For Al3In3Sb5As (Pmm2), the biaxial strain in the (001) plane yielding a mean nearest-neighbour distance of 2.6866 Å to within 0.0010 Å is sought. PBEsol calculations with the unnamed plane-wave code are used for this purpose. The accessible settings were limited to -1, 0, +1 and +2 %, and no intermediate values were considered.

An initial run at 0 % yields 2.6692 Å. Because stretching a crystal usually moves its atoms apart and the current value was too low, +2 % was chosen for the next run, giving 2.6871 Å. The result falls within the tolerance, and the search was terminated at this point.